For Na2S (antifluorite), the biaxial strain in the (110) plane is sought at which a minimum direct gap of 2.326 eV is obtained, with a tolerance of 0.010 eV. All runs were carried out with PBEsol in Quantum ESPRESSO. The settings accessible to the calculations are restricted to -3, -1.5, 0, +1.5 and +3 %.

The search is started at 0 %, which yields 2.431 eV. The result exceeds the target. The direction of change cannot be inferred from one run alone, so a second run is made at -1.5 %. It gives 2.465 eV.

A linear estimate from the last two runs places the target at about +4.6 %. The calculation is therefore performed at +3 %, the closest available setting, and yields 2.207 eV. Assuming a linear dependence between the last two points, the target would be reached at about +0.9 %. At +1.5 %, the nearest setting available, 2.322 eV is obtained. Since the deviation from 2.326 eV is within the tolerance, this setting was accepted and the search was terminated after four runs.